**Finding the biaxial strain in its plane at which ZrS2 (single layer) has a given band gap**

The task is to find the biaxial strain in its plane at which ZrS2 (single layer) has a band gap of 0.907 eV. A deviation of 0.020 eV is allowed. Each run is a calculation with LDA, done in SIESTA. Only the following settings can be computed: -1, 0, +1 and +2 %.

We start at +1 %. The result is 1.040 eV.

The value is above the target. We do not yet know the direction. A second run at -1 % gives 0.792 eV.

The last two runs define a straight line. On it, the target lies at roughly -0.1 %. The closest setting we can use is 0 %, which gives 0.919 eV.

That is within the tolerance, and no further run is needed.